At which share of Se replaced by S does the lattice parameter c of Ga2Se5 (C2/m) reach 8.951 Å, within 0.020 Å? To answer this, we ran r2SCAN+D3(BJ) calculations in the unnamed plane-wave code. We only have calculations at 0, 40, 60, 80 and 100 %, so those are the settings to choose from.

We start at 80 %, which gives 8.811 Å. That is too low, and one run doesn't show which way to go, so a second run follows at 60 %. It gives 8.851 Å. A linear estimate from the last two runs points to about 10 %. We use 0 %, the closest setting available, and get 9.121 Å. Going by a straight line through the last two runs, the target should be at about 38 %. Running at the nearest setting, 40 %, gives 8.957 Å. It is within the tolerance, so the search is done after four runs.

For reference, this is the full set of runs, in the order in which we made them.

| share replaced (%) | c (Å) |
|---|---|
| 80 | 8.811 |
| 60 | 8.851 |
| 0 | 9.121 |
| 40 | 8.957 |